Data on ZnCdO2 (P3m1): volume per atom versus biaxial strain in the (0001) plane

At which biaxial strain in the (0001) plane does the volume per atom of ZnCdO2 (P3m1) come to 13.18 Å³, within 0.02 Å³? The question was answered with LDA calculations carried out in CP2K. Runs are available at -2.25, -1.5, -0.75 and 0 % and at no other settings, which means the setting in question can only be one of these.

Starting at -1.5 %, the calculation gives 13.29 Å³. It is known that stretching a crystal usually gives it more volume. With the current value too high, this pointed the search toward -2.25 %, and the run there gave 13.18 Å³. This lies within the tolerance, so the search ends here after two runs.